### Selecting one of the crystals of space group P31m by its shear modulus

PBEsol calculations in GPAW are run on 9 crystals of space group P31m, one at a time, until one shows a shear modulus of 46.1 GPa within 1.0 GPa. Earlier calculations give the formation energy of each candidate:

```
candidate	formation energy (eV/atom)
Si5GeSn3C9	0.281
Ga6SbAs5	-0.260
Si6Ge5C	0.093
AlGa2Ag3S6	-0.531
Al2GaAg3S6	-0.633
Cd6SeS5	-0.628
Al6SbAs3P2	-0.414
Zn6TeS5	-0.731
Al3GaB2As6	-0.132
```

In earlier results on crystals of space group P31m, the shear modulus was mostly higher for those with a higher formation energy. This trend guides the choice.

The first calculation, for Al6SbAs3P2, gives a shear modulus of 37.7 GPa. To raise the value, the next choice has a higher formation energy: Ga6SbAs5, with -0.260 eV/atom, giving 38.6 GPa. The result lies below the target. A crystal with a higher formation energy comes next, Al3GaB2As6 (-0.132 eV/atom), and gives 51.8 GPa. The search ends without a match. Based on the results so far and the rule guiding the search, the wanted crystal should have a formation energy between -0.260 eV/atom and -0.132 eV/atom, but none of the untried candidates falls in that range. The closest result was that of Al3GaB2As6, at 51.8 GPa.